Using PBEsol in GPAW 26.7.0, I look for the biaxial strain in the (100) plane at which BaFe2P2 (I4/mmm) reaches a density of 5.93 g/cm³, within 0.01 g/cm³. I can run calculations only at the following settings: -3, -2, -1 and 0 %.

The first run, at −1 %, gives 6.01 g/cm³. So far the result is too high. Because stretching a crystal usually lowers its density, the next run used 0 %. It gives 5.93 g/cm³. This meets the target within the tolerance, which ends the search after two runs.